### Working out the biaxial strain in the (100) plane needed for a given maximum zone-centre phonon frequency without LO shift in PbO2 (Pbcn)

The question was at which biaxial strain in the (100) plane the maximum zone-centre phonon frequency without LO shift of PbO2 (Pbcn) would reach 593 cm⁻¹, within 1 cm⁻¹, and we answered it with PET-OMAD-S+D3(BJ) calculations in UPET 0.3.1. Only the settings -1, 0, +1 and +2 % are admissible for the calculations.

We opened with a run at 0 %. It returned 601 cm⁻¹.

That was too high, and from one run we could not tell which way to move, so we ran a second one at +2 %. It gave 593 cm⁻¹. This result was close enough to the target of 593 cm⁻¹, and the search ended after two runs.